Task: find the strain along [001] under uniaxial stress at which the density of ZrTi2MoSi8 (C222) reaches 4.88 g/cm³, within 0.01 g/cm³. Calculations with PBE in VASP answer this. At -3.6, -2.4, -1.2 and 0 % a run is possible, and at no other setting.

At 0 %, the first result is 4.81 g/cm³. The value so far is too low. Since stretching a crystal usually lowers its density, the next setting is -1.2 %. It gives 4.85 g/cm³. A straight line through the last two runs reaches the target near -2.1 %. The nearest available setting is -2.4 %, which gives 4.88 g/cm³. That is within the tolerance of the target, so the search ends.